**Matching a required linear thermal expansion coefficient at 300 K within crystals of space group I4/mmm**

The search covers 13 crystals of space group I4/mmm. Target: a linear thermal expansion coefficient at 300 K of 6.49 ×10⁻⁶/K, tolerance 0.50 ×10⁻⁶/K. Each candidate is calculated separately with PBEsol in VASP 6.6.1.

Candidate bulk moduli from earlier calculations are tabulated below.

| candidate | bulk modulus (GPa) |
|---|---|
| Ca2As | 40.77 |
| Na2HgO2 | 47.31 |
| TaAs2 | 159.44 |
| CaNi2Ge2 | 98.81 |
| Ba2SnO4 | 109.88 |
| CaPd2P2 | 127.85 |
| YAu2 | 115.38 |
| LuNi2Si2 | 153.60 |
| LaOs2Si2 | 152.16 |
| BaZn2Si2 | 70.96 |
| Ti2Ag | 124.76 |
| Nb2Mo | 212.80 |
| LaNi2P2 | 138.87 |

Guide for crystals of space group I4/mmm: a higher bulk modulus mostly means a smaller linear thermal expansion coefficient at 300 K, according to earlier results. The search starts with CaNi2Ge2, which gives 14.69 ×10⁻⁶/K. To bring the value down, a crystal with a higher bulk modulus is taken: TaAs2, at 159.44 GPa. Its result is 10.90 ×10⁻⁶/K. Since the value exceeds the target, Nb2Mo is chosen next for its higher bulk modulus of 212.80 GPa. Result: 6.23 ×10⁻⁶/K. The target of 6.49 ×10⁻⁶/K is met by this crystal, and the search stops here.